At what biaxial strain in the (0001) plane does BaTiO3 (R3m) reach a mean nearest-neighbour distance of 2.052 Å, within 0.001 Å? I worked it out with PBEsol calculations in VASP. The only settings I can do runs at are 0, +1.5, +3 and +4.5 %.

My first run was at 0 %, which gives 2.061 Å. With the first run placed at one end of the range of settings and its result too high, all remaining candidates lie on a single side. Among them, +1.5 % comes next, and it gives 2.057 Å.

A linear estimate from the last two runs gives roughly +3.4 %, so the next run was at +3 %, the closest I can do, with 2.052 Å. That meets the target within the tolerance, after three runs.